# Which biaxial strain in the (100) plane gives the wanted volume per atom for SiGe (Imm2)

I looked for the biaxial strain in the (100) plane at which SiGe (Imm2) has a volume per atom of 21.185 Å³, within 0.050 Å³. The runs used Tersoff in LAMMPS. We can only run it at -2.25, -1.5, -0.75 and 0 %.

The first run, at 0 %, gave 21.276 Å³.

The value so far is too high. We know that stretching a crystal usually gives it more volume. So I tried -0.75 % next. It gives 21.039 Å³.

Neither -0.75 % nor 0 % is within the tolerance, though 21.185 Å³ lies between their results. They are neighbours, so nothing is left to try. The nearer one is 0 %, at 21.276 Å³. A linear estimate gives about -0.29 %.